We want the in-plane stress of SrCN2 (R-3m) to equal 1.081 GPa, within 0.100 GPa. The setting we vary is the biaxial strain in the (0001) plane. Each run is an LDA calculation in SIESTA 5.4.2. Only the following settings can be chosen for a run: -1.6, -0.8, +0.8 and +1.6 %.

At -0.8 %, the first calculation yields -0.773 GPa. The current value is too low. Here the physics helps, since more stretching needs more tensile stress. The next setting is therefore +1.6 %. It gives 1.498 GPa. The last two runs define a straight line. That line hits the target near +1.16 %. We run at +0.8 %, the nearest setting, and obtain 0.763 GPa. The search ends without a match. The target is 1.081 GPa. It lies between the results for +0.8 % and +1.6 %, which are neighbouring settings. Neither result is within the tolerance. +0.8 % comes closest, with 0.763 GPa. By linear interpolation, the target would be reached at about +1.15 %.